Tuning the minimum optical phonon frequency of HfO2 (P4_2/nmc) by varying the pressure

I wanted to know at which pressure the minimum optical phonon frequency of HfO2 (P4_2/nmc) would come to 109.61 cm⁻¹, within 0.60 cm⁻¹. This was worked out with LDA calculations in VASP. Runs were possible only at the settings 0, 3, 6, 9 and 12 GPa, so the calculations were limited to these values.

The first setting tried was 12 GPa, and the result was 121.78 cm⁻¹. The value from the first run was too high, and that run had been made at one end of the range of settings. This left only settings on one side, and of these 9 GPa was run next, giving 119.04 cm⁻¹.

A linear estimate from the last two runs put the target at about −1.3 GPa. The closest setting available was 0 GPa, and the run there gave 109.28 cm⁻¹. Since this lay within the tolerance, no further runs were needed, and three runs had been made in total.